The question was at which pressure the entropy at 298 K of CaO (rock salt) reached 18.2 J/(K·mol of atoms), within 0.1 J/(K·mol of atoms). It was answered with LDA calculations in VASP. Runs were available for 0, 4, 8, 12 and 16 GPa, and only for these.

The search began at 12 GPa, which gave 16.9 J/(K·mol of atoms). The first value fell short of the target, and a second run at 16 GPa was needed to find the direction. It gave 16.4 J/(K·mol of atoms).

A linear estimate from the last two runs put the target at about 1.6 GPa. The run was made at 0 GPa, the closest setting available, and gave 19.2 J/(K·mol of atoms). Taking a straight line through the previous two runs, the target lay at about 5.7 GPa. 4 GPa was the nearest setting available and gave 18.3 J/(K·mol of atoms). Since this met the target within the tolerance, the search was complete after four runs.